Which of 14 crystals of space group I4_1/amd has a bulk modulus of 107.34 GPa, within 6.00 GPa? To answer this, we run PBEsol calculations in the unnamed code, one candidate at a time.

Earlier calculations give the volume per atom of each candidate, as listed below.

| candidate | volume per atom (Å³) |
|---|---|
| Au2Pb | 21.0 |
| HfGeO4 | 11.6 |
| CaCr2O4 | 10.8 |
| MnB | 8.0 |
| ZrO2 | 14.2 |
| TaGaO4 | 11.0 |
| ThSiO4 | 13.3 |
| ZnAu2O4 | 14.1 |
| HfTiC2 | 11.1 |
| ThGeO4 | 14.3 |
| Si | 15.0 |
| TaBO4 | 8.8 |
| TaAlO4 | 10.6 |
| BSbO4 | 9.1 |

Earlier results show a trend for crystals of space group I4_1/amd. When their volume per atom is larger, their bulk modulus is mostly lower, so I let this guide the choice.

Our first calculation treats ZrO2 and gives a bulk modulus of 183.40 GPa. To bring the result down, we look for a crystal with a larger volume per atom. Si, at 15.0 Å³, gives 115.94 GPa. This is above the target, so we pick a crystal with a larger volume per atom next: Au2Pb, with a volume per atom of 21.0 Å³. It gives 106.41 GPa. That is close enough to 107.34 GPa, and the search ends with this crystal.